A search over the biaxial strain in the (001) plane for a target volume per atom of ScAlN2 (P4/nmm)

Calculations with RPBE in VASP are used to find a biaxial strain in the (001) plane for ScAlN2 (P4/nmm). At that setting, the volume per atom should equal 10.52 Å³ within 0.02 Å³. Only the settings 0, +0.8, +1.6 and +2.4 % can be computed. Values between them are not available.

We begin at 0 %. The result is 10.37 Å³.

So far the result is too low. It is known that stretching a crystal usually gives it more volume. The search therefore moves to +1.6 %. The value there is 10.59 Å³.

On a linear estimate, the target lies at about +1.09 %. The nearest setting we can use is +0.8 %. There the value is 10.48 Å³.

No available setting meets the target. The results for +0.8 % and +1.6 % enclose 10.52 Å³, yet both fall outside the tolerance. Of these, +0.8 % comes nearest, with 10.48 Å³. Linear interpolation places the target at about +1.09 %.